For GaS (P6_3/mmc), find the biaxial strain in the (0001) plane that gives a maximum zone-centre phonon frequency without LO shift of 384.1 cm⁻¹, within 0.8 cm⁻¹. Method PBE+D3(BJ), program GPAW. Runs are possible only at -2.25, -1.5, -0.75 and 0 %.

First run at 0 %: 368.7 cm⁻¹. With the first run at an end of the range and its value too low, only one direction is left. Running -0.75 % gives 373.9 cm⁻¹. A straight line through the last two runs reaches the target near -2.22 %. The nearest available setting is -2.25 %, which gives 384.4 cm⁻¹. The target of 384.1 cm⁻¹ is met within tolerance, so the search stops here.